## A search among crystals of space group Fm-3m that contain oxygen for a given maximum zone-centre phonon frequency without LO shift

The target is a maximum zone-centre phonon frequency without LO shift of 790 cm⁻¹, within 8 cm⁻¹. There are 10 crystals of space group Fm-3m that contain oxygen to choose from. Each is calculated in turn with PBE in VASP.

The following table lists the candidates with their mean atomic mass, known beforehand.

```
candidate  mean atomic mass (u)
Ba2ZrNbO6                 55.48
Ba2MnMoO6                 52.15
BaSrZr2O6                 50.34
Ba2ZrSnO6                 58.06
ScTaGe2O6                 46.72
Mg2ScTaO6                 37.05
Li2TaNbO6                 38.37
Ba2TiSnO6                 53.72
Ba2TlReO6                 76.12
ZrTiGe2O6                 38.03
```

For crystals of space group Fm-3m that contain oxygen, earlier results link the mean atomic mass and the maximum zone-centre phonon frequency without LO shift. A higher mean atomic mass mostly means a lower maximum zone-centre phonon frequency without LO shift. The choice of candidates follows this rule.

First, Ba2MnMoO6 is calculated. The result is 610 cm⁻¹.

Too low. A crystal with a lower mean atomic mass is next. Mg2ScTaO6 has 37.05 u and gives 919 cm⁻¹.

A straight line through the last two points suggests a mean atomic mass of about 43.35 u. The candidate left that comes nearest is ScTaGe2O6, with 46.72 u. It gives 881 cm⁻¹.

Too high. A crystal with a higher mean atomic mass is next. BaSrZr2O6 has 50.34 u and gives 796 cm⁻¹.

This crystal is the one we looked for. The search ends here.